# Strain along [110] under uniaxial stress needed for a chosen band gap in Sr2HfTiO6 (I4/m)

We look for the strain along [110] under uniaxial stress at which Sr2HfTiO6 (I4/m) has a band gap of 2.663 eV, within 0.004 eV. The runs use PBE in VASP 6.6.1. The search is limited to -1, 0, +1 and +2 %. Runs at other settings are not possible.

A first calculation at 0 % returns 2.652 eV. This is too low. One run does not show which way to go, so we try +2 %. It gives 2.567 eV. This step moved away from the target. A run at −1 %, on the opposite side, gives 2.663 eV. That is close enough to 2.663 eV. The search stops after three runs.

The runs appear below in the order in which they were done.

| strain (%) | band gap (eV) |
|---|---|
| 0 | 2.652 |
| 2 | 2.567 |
| −1 | 2.663 |